**Adjustment of biaxial strain in the (110) plane to meet a density specification for ScAl8Co4 (I4/mmm)**

Question: at which biaxial strain in the (110) plane does the density of ScAl8Co4 (I4/mmm) reach 4.628 g/cm³, within 0.010 g/cm³? Calculations with PBEsol in VASP are used to answer it. Runs are available only at -1.6, -0.8, 0, +0.8 and +1.6 %.

First, at 0 %: 4.685 g/cm³. The value so far is too high. Since stretching a crystal usually lowers its density, the next run moves to +1.6 %, which gives 4.581 g/cm³.

A straight line through the last two runs reaches the target at about +0.88 %. The nearest available setting is +0.8 %, which gives 4.633 g/cm³. The result meets the target (4.628 g/cm³) within tolerance. Search complete.

The table below gives every run from this memo, in order of execution.

```json
[
  {"strain (%)": 0, "density (g/cm³)": 4.685},
  {"strain (%)": 1.6, "density (g/cm³)": 4.581},
  {"strain (%)": 0.8, "density (g/cm³)": 4.633}
]
```